**MgO (P6_3/mmc): the biaxial strain in the (11-20) plane that gives a chosen band gap**

The question here is the biaxial strain in the (11-20) plane at which the band gap of MgO (P6_3/mmc) comes to 3.425 eV, within 0.007 eV. It is answered by calculations with PBE in FLEUR. Calculations can be done at -2.4, -1.6, -0.8 and 0 % and at no other setting.

The first value, obtained at 0 %, is 3.293 eV. A value that is too low at the outermost setting leaves a single direction open. The search therefore continues with -0.8 % and obtains 3.340 eV. A straight line through the two latest results crosses the target near -2.25 %. The closest available setting is -2.4 %, and it yields 3.429 eV. The result lies close enough to 3.425 eV, so the search stops after three runs.